Calculations with PET-OMAD-S in UPET 0.3.1, one candidate at a time, look for a transverse speed of sound of 1.438 km/s within 0.100 km/s among 13 crystals of space group P4/mmm.

Earlier calculations give the volume per atom of each candidate:

| candidate | volume per atom (Å³) |
|---|---|
| La2SbAs | 31.5 |
| ScTiN2 | 10.1 |
| BaPbF4 | 18.2 |
| HfTaC2 | 11.5 |
| GaPt6Bi | 16.0 |
| W2SiC | 12.9 |
| LuTiN2 | 10.9 |
| Hf2SiC | 15.5 |
| SnSF2 | 20.9 |
| AlMoN2 | 9.3 |
| TaRh2Ir | 14.3 |
| K2HCl | 27.9 |
| ScZrRu2 | 16.3 |

The search is guided by earlier results for crystals of space group P4/mmm: where the volume per atom is larger, the transverse speed of sound is mostly lower. First candidate: SnSF2, 3.058 km/s. The value is above the target, so the next candidate has a larger volume per atom. This is K2HCl (27.9 Å³), which gives 2.420 km/s. Above the target, so a larger volume per atom is tried next. La2SbAs, at 31.5 Å³, gives 1.420 km/s. Match found after three runs: this crystal meets 1.438 km/s within tolerance.